I wanted to find the biaxial strain in the (100) plane at which LaNbSi2O8 (I-4m2) has a band gap of 2.159 eV, give or take 0.020 eV, and used PBEsol in Quantum ESPRESSO 7.5 to get there. For this I'm restricted to runs at 0, +0.8, +1.6 and +2.4 %.

I started at 0 % and got 2.376 eV. With the first run placed at one end of the range of settings and its result too high, all remaining candidates lie on a single side. Among them, +1.6 % comes next, and it gives 2.148 eV. Since this is within the tolerance, I ended the search here.